### Finding the biaxial strain in the (111) plane at which SiC (zinc blende) reaches a target mean nearest-neighbour distance

At which biaxial strain in the (111) plane does the mean nearest-neighbour distance of SiC (zinc blende) come to 1.8888 Å, within 0.0004 Å? This was determined from PBEsol calculations in VASP 6.6.1. Only the settings -1, -0.5, 0, +0.5 and +1 % are accessible in the present set of runs.

Our initial setting of 0 % gives 1.8876 Å.

At this stage the result was too low. It is known that stretching a crystal usually moves its atoms apart, so +1 % was chosen next, giving 1.8895 Å.

From a straight line through the two most recent points, the target lies at roughly +0.63 %. At +0.5 %, the closest setting available, we obtain 1.8886 Å.

The result agrees with the target of 1.8888 Å within the tolerance, so the search stopped here.